Which of the crystals that contain gallium meets a set Young's modulus

We search 11 crystals that contain gallium for one with a Young's modulus of 71 GPa, within 3 GPa, computing candidates one by one with PET-OMAD-S in UPET 0.3.1.

From earlier calculations, the formation energy of every candidate is already known:

```
candidate      structure  formation energy (eV/atom)
Al2GaInSb2As2       Fmm2                      −0.197
Sc4AlGa3N8            Pm                      −1.257
Ga4SbAs2P           Pmm2                      −0.268
Ga3AlAs4           P-43m                      −0.338
Al2GaIn2As4P          Cm                      −0.314
YAl2GaN4          I4/mmm                      −0.940
Al2Ga2InAs5         Imm2                      −0.326
AlGa3Sb3P             Pm                      −0.154
Ga2In5P7             R3m                      −0.234
AlGaAsN           P222_1                      −0.393
GaInS3              C2/m                      −0.627
```

Earlier results for crystals that contain gallium show that those with a higher formation energy mostly have a lower Young's modulus. This guides the choice of candidates. First up is Al2GaIn2As4P: 81 GPa. The value lies above the target. Next is Al2GaInSb2As2, whose formation energy of −0.197 eV/atom is higher, and it gives 71 GPa. With this result, the crystal that was looked for is found after two runs.